# Finding the share of Co replaced by Mn at which CoSn (P6/mmm) reaches a given lattice parameter a

To find the share of Co replaced by Mn that gives CoSn (P6/mmm) a lattice parameter a of 5.2981 Å within 0.0060 Å, I ran PBEsol calculations in the unnamed plane-wave code. We can only run the calculations at 0, 33.3, 50, 83.3 and 100 %.

The first run, at 100 %, gives 5.3142 Å.

With the first run at the limit of the range giving a value that was too high, every remaining setting lies on one side of it. Next in line was 50 %, which gave 5.2277 Å.

From a straight line through the last two points, the target falls at about 91 %. At 83.3 %, the nearest setting, the result is 5.2832 Å.

There is no setting that meets 5.2981 Å within the tolerance. The results for the neighbouring settings 83.3 % and 100 % lie on either side of it, and neither is close enough. 83.3 % is the closer one, at 5.2832 Å. Joining the two results with a straight line gives about 91 % for the target.